### Which of the films that contain tin has the wanted surface energy?

In this part we want to find which of 13 films that contain tin has a surface energy of 0.34 J/m², within 0.03 J/m². The surface energy is calculated for one candidate at a time with MACE-MPA-0 in MACE.

The table below lists the mean nearest-neighbour distance of each candidate, taken from earlier calculations.

| candidate | crystal structure | film | mean nearest-neighbour distance (Å) |
|---|---|---|---|
| GeSnTeSe(11-20) | R3m | 19.1 Å | 2.77 |
| SnPb4TeSe4(010) | R3m | 6.5 Å | 2.84 |
| Cs2SnI6(111) | Fm-3m | 20.9 Å | 3.21 |
| Cu2SnS3(010) | Cc | 5.7 Å | 2.29 |
| GeSnSb2(11-20) | R3m | 7.3 Å | 2.72 |
| CoNiCuSn(010) | P2_1/m | 6.4 Å | 2.52 |
| ZnSnN2(11-20) | R3m | 10.2 Å | 2.03 |
| CaSn(010) | Cmcm | 17.2 Å | 3.14 |
| ZnSnSb2(11-20) | R3m | 4.4 Å | 2.71 |
| LiCuSn2(11-20) | P-3m1 | 4.2 Å | 2.67 |
| MgSn2O3(010) | P2_1/m | 8.0 Å | 2.06 |
| SnPb(11-20) | R-3m | 6.8 Å | 3.18 |
| CoCuSn2(11-20) | P-3m1 | 6.0 Å | 2.55 |

For films that contain tin, a larger mean nearest-neighbour distance usually goes along with a lower surface energy, based on earlier results. This helped us choose the next candidate.

The first candidate is LiCuSn2(11-20), and its surface energy comes out as 0.60 J/m².

Since this is too high, the next candidate should have a larger mean nearest-neighbour distance. We chose SnPb4TeSe4(010) (2.84 Å) and got 0.36 J/m².

Since this is within the tolerance of the target, we can stop here.